Identifying a crystal of suitable band gap among crystals of space group Imm2

Among 9 crystals of space group Imm2, the aim is to find one whose band gap equals 0.95 eV to within 0.04 eV. Candidates are calculated one after another with PBEsol+SOC in GPAW. The structures were taken from an earlier relaxation with PBEsol. For all candidates, the mean atomic mass is already available, as listed below.

\begin{tabular}{lr}
\hline
candidate & mean atomic mass (u) \\
\hline
Al2BP3 & 26 \\
Al2InSb3 & 89 \\
Al2GaAs2P & 51 \\
Al2InAs3 & 66 \\
AlGa2P3 & 43 \\
Al2GaP3 & 36 \\
Al3As2P & 44 \\
Al2InP3 & 44 \\
GaIn2As2P & 80 \\
\hline
\end{tabular}

For crystals of space group Imm2, earlier results indicate that the mean atomic mass and the band gap mostly move in opposite directions: a higher mean atomic mass tends to accompany a smaller value of band gap. The choice of candidates follows this. First, GaIn2As2P is calculated, giving a band gap of 0.00 eV. Because the result is too low, AlGa2P3 is calculated next. Its mean atomic mass of 43 u is lower, and it yields 1.46 eV. A straight line through the last two results places the target at a mean atomic mass of about 56 u. Of the remaining candidates, Al2GaAs2P comes closest with 51 u, and it gives 1.26 eV. From a linear estimate, the target corresponds to a mean atomic mass of about 63 u. The search continues with Al2InAs3, whose mean atomic mass of 66 u is nearest, and obtains 0.95 eV. This is the crystal that was looked for, and the search ends.